To find which of 10 single layers has an ionisation energy of 5.378 eV within 0.100 eV, candidates are calculated one at a time with PBE+D4 in CP2K. The geometries come from an earlier relaxation with PBE+D3(BJ).

The candidates and their band gap, as found in earlier calculations, are as follows.

<table>
<tr><th>candidate</th><th>band gap (eV)</th></tr>
<tr><td>Tl2O</td><td>0.9</td></tr>
<tr><td>In2Cd2O5</td><td>0.9</td></tr>
<tr><td>AlCl3</td><td>5.5</td></tr>
<tr><td>Sb2TeSe2</td><td>0.8</td></tr>
<tr><td>As4Se3S3</td><td>0.9</td></tr>
<tr><td>CuCl2</td><td>1.0</td></tr>
<tr><td>MgZnBr4</td><td>3.5</td></tr>
<tr><td>GaSe</td><td>2.0</td></tr>
<tr><td>Bi2Te3</td><td>1.0</td></tr>
<tr><td>CdSbSe3</td><td>0.9</td></tr>
</table>

Among single layers, a larger band gap has mostly gone with a higher ionisation energy in earlier results, and the search uses this as a guide.

The first candidate is AlCl3, with an ionisation energy of 8.005 eV. That is too high, so a crystal with a smaller band gap comes next: GaSe, whose band gap is 2.0 eV. It gives 5.918 eV. The result is above the target. The next candidate, CuCl2, has a smaller band gap of 1.0 eV and gives 6.995 eV. This step, to CuCl2, went against the rule of thumb and away from the target. The band gap is therefore not everything, and the search continues. Since the value is too high, the search turns to a smaller band gap, choosing Sb2TeSe2 (0.8 eV). It gives 5.376 eV. This is the crystal the search was looking for, found after four runs.